The task is to find, among 11 crystals that contain phosphorus, one with a volume per atom of 29.8 Å³ ± 0.5 Å³. Candidates are calculated one by one with LDA in CP2K 2026.2. The candidates and their known mean atomic mass are as follows:

```json
[
  {"candidate": "GaB3P4", "structure": "P-43m", "mean atomic mass (u)": 28},
  {"candidate": "Cd4P2Se", "structure": "P-6m2", "mean atomic mass (u)": 84},
  {"candidate": "Ga4AsP3", "structure": "R3m", "mean atomic mass (u)": 56},
  {"candidate": "In4BiSbP2", "structure": "R3m", "mean atomic mass (u)": 106},
  {"candidate": "Ga2InBiP2", "structure": "P3m1", "mean atomic mass (u)": 88},
  {"candidate": "CaZn2P2", "structure": "P-3m1", "mean atomic mass (u)": 47},
  {"candidate": "In3As2P", "structure": "Imm2", "mean atomic mass (u)": 88},
  {"candidate": "Al6AsP5", "structure": "Pmm2", "mean atomic mass (u)": 33},
  {"candidate": "Al5BP3N3", "structure": "Cm", "mean atomic mass (u)": 23},
  {"candidate": "V3Ga3P8", "structure": "P-6", "mean atomic mass (u)": 44},
  {"candidate": "CdSiP2", "structure": "P3m1", "mean atomic mass (u)": 51}
]
```

Earlier results on crystals that contain phosphorus give a trend. Where the mean atomic mass is higher, the volume per atom is mostly larger. The choice of candidate follows it. First comes V3Ga3P8, with a volume per atom of 19.2 Å³. That is too low. The next candidate has a higher mean atomic mass. It is In4BiSbP2, at 106 u, and it gives 29.8 Å³. This crystal meets the target of 29.8 Å³. The search stops here.